The question is at which pressure the lattice parameter a of BaSrHf2O6 (Imm2) equals 5.699 Å, to within 0.010 Å. It is answered by PET-OMAD-S calculations carried out in UPET 0.3.1. Runs are available only at the following settings: 0, 5, 10 and 20 GPa.

Starting at 0 GPa, the result is 5.820 Å. Because pressure usually shortens the lattice parameters, and the value obtained so far is too high, the search moves to 5 GPa. This run gives 5.759 Å. From a linear estimate the target lies at about 9.9 GPa. At 10 GPa, the nearest available setting, the value is 5.704 Å. The result agrees with the target of 5.699 Å within the tolerance. The search is complete after three runs.